The task in this entry is to find, among 12 crystals of space group R-3m, one whose band gap is 6.451 eV within 0.300 eV. Each candidate is calculated separately with r2SCAN in GPAW. Before these calculations I relaxed the crystal structures with a different method, PBE. I list the candidates with their mean atomic mass, which is known in advance.

| candidate | mean atomic mass (u) |
|---|---|
| Li4CdP2 | 29 |
| RbLuS2 | 81 |
| AlAuO2 | 64 |
| K2ZrB2O6 | 26 |
| FePd | 81 |
| ScInN2 | 47 |
| ZnAg | 87 |
| LiScF4 | 21 |
| CsNaF2 | 48 |
| Bi | 209 |
| ZrTaGe2 | 104 |
| AlP | 29 |

Among crystals of space group R-3m, a higher mean atomic mass has mostly gone with a smaller band gap in earlier results. I let this guide which candidate to try.

1. I start with RbLuS2 and obtain 2.733 eV.
2. The result stays under the target, so the next candidate should have a lower mean atomic mass. For LiScF4, with 21 u, I get 6.577 eV.

With this result the crystal matches the target, and I stop.